Crystals that contain platinum screened for a target mean nearest-neighbour distance

The goal is a mean nearest-neighbour distance of 2.7077 Å, within 0.0200 Å, and the candidates are 16 crystals that contain platinum. Calculations with rMS-RPBEl in VASP are done for one candidate at a time. The known mean atomic mass of all candidates is listed below.

```
candidate,structure,mean atomic mass (u)
Pt3W,I4/mmm,192
PtSi,Pnma,112
Zr3Al3Cu2Pt,P-62m,75
PtRu,WC type,148
TiAlPt2,P4/mmm,116
PtSe2,Pa-3,118
PdPtSe4,P2_1/c,103
PtSi2,fluorite,84
PdPtSi2,Pmn2_1,89
Pt3Mo,I4/mmm,170
BaPtSi3,I4mm,83
Ag3Pt,I4/mmm,130
Ag3Pt,Cu3Au type,130
Pt4Si5Ge3,P-43m,95
Cu2Pt,cubic Laves,107
PtRh3,I4/mmm,126
```

The selection is guided by a trend seen in earlier results for crystals that contain platinum: a higher mean atomic mass mostly comes with a larger mean nearest-neighbour distance.

A first calculation for Zr3Al3Cu2Pt gives a mean nearest-neighbour distance of 2.6205 Å. That is too low. A candidate with a higher mean atomic mass is needed, so Pt4Si5Ge3 (95 u) comes next and gives 2.5120 Å. With Pt4Si5Ge3, the value moved away from the target despite the rule of thumb, so the mean atomic mass is not the whole story. The search carries on from here. Since the value is too low, the next choice is PtRu, with a higher mean atomic mass of 148 u. The result is 2.7046 Å. The result lies within the tolerance, which makes this the crystal the search set out to find.